**Search over strain along [001] under uniaxial stress for a chosen uniaxial stress of Ba2HfTiO6 (Amm2)**

Target for Ba2HfTiO6 (Amm2): a uniaxial stress of 4.5 GPa, within 0.5 GPa. I vary the strain along [001] under uniaxial stress and calculate each setting with PBE in GPAW. Runs are possible at -2.4, -1.2, +1.2 and +2.4 % only, so I have to work with those points.

At -1.2 % the first run gives -2.3 GPa. The value so far is too low. Since more stretching needs more tensile stress, I moved to +1.2 %, which gives 2.2 GPa. The linear estimate from the last two runs is about +2.4 %. Nearest setting available: +2.4 %. Result: 4.2 GPa. This is close enough to 4.5 GPa, and the search ends.